This entry records a search for the share of Y replaced by Lu at which NaYS2 (R-3m) attains a volume per atom of 20.28 Å³ to within 0.05 Å³, using LDA in GPAW. For this question the available runs cover 0, 33.3, 66.7 and 100 % only.

The first run, at 66.7 %, gives 20.59 Å³. That is above the target, but one run alone does not reveal the direction to take. A second run at 0 % yields 21.20 Å³. The last step went the wrong way, so the next run is at 100 %, on the other side, and gives 20.29 Å³. The value is close enough to the target of 20.28 Å³, which ends the search after three runs.

Below, the same runs are set out one per row, following the order in which they were made.

| share replaced (%) | volume per atom (Å³) |
|---|---|
| 66.7 | 20.59 |
| 0 | 21.20 |
| 100 | 20.29 |